The task is to find, among 14 crystals that contain cadmium, a crystal whose band gap is 0.26 eV, within 0.06 eV. Each candidate is calculated in turn with PBE+D3(BJ) as implemented in CP2K. Relaxation of the crystal structures had been carried out earlier, with PBEsol. The table below lists the known mean atomic mass of every candidate.

```
candidate	structure	mean atomic mass (u)
Zn2CdHgTe4	I-4	119.27
ZnCd7Se8	P3m1	92.75
MgCd5	P-62m	97.73
Cd3Hg3Te4Se2	P3m1	133.95
ZnCd7Te8	P3m1	117.07
ZnCd2S3	P3m1	64.40
MgZn2CdGe2O8	Imm2	38.62
Zn3Cd2HgS6	P3m1	67.83
Mg2Cd2HgS5	R3m	63.43
Cd6Te2SeS3	P3m1	92.07
ZnCd7S8	P3m1	69.30
CdCO3	R-3c	34.48
CdZnS2	R3m	60.48
Cd2TeSe	P3m1	107.85
```

For crystals that contain cadmium, earlier results indicate that the band gap is mostly smaller when the mean atomic mass is higher. The search makes use of this. For CdZnS2, the first candidate, the band gap comes out as 1.38 eV. Because this is too high, the search moves to Cd2TeSe, a crystal with a higher mean atomic mass of 107.85 u. Its result is 0.25 eV. No further crystals need to be examined, since this one meets the target within the tolerance.